ZnS (zinc blende): thickness of a film with (110) faces required for a given minimum direct gap

The question was at which thickness of a film with (110) faces the minimum direct gap of ZnS (zinc blende) would be 2.393 eV, with a tolerance of 0.010 eV. It was answered by runs with PBEsol in GPAW. Calculations could be carried out only at 5.7, 9.5, 13.3 and 17.1 Å.

The first run, at 5.7 Å, gave 2.460 eV. The value from the first run was too high, and that run had already used a setting at the limit of the range. This left settings on one side only. The run with 9.5 Å gave 2.387 eV. The result lay within the tolerance around the target of 2.393 eV, so no further run was made.